The biaxial strain in the (001) plane at which Cd3TeO6 (P2_1/c) reaches the wanted minimum direct gap

To find the biaxial strain in the (001) plane at which Cd3TeO6 (P2_1/c) has a minimum direct gap of 0.50 eV (within 0.01 eV), I did a series of PBEsol runs with VASP. The set-up only allows runs at -1, 0, +1 and +2 %, so I can't check any intermediate values.

At 0 %, the starting point, the result was 0.60 eV. Too high, then, though from one point there's no telling which way to go. I therefore did a second run at +1 %, which came out at 0.50 eV. That falls within the tolerance, so no further runs were needed.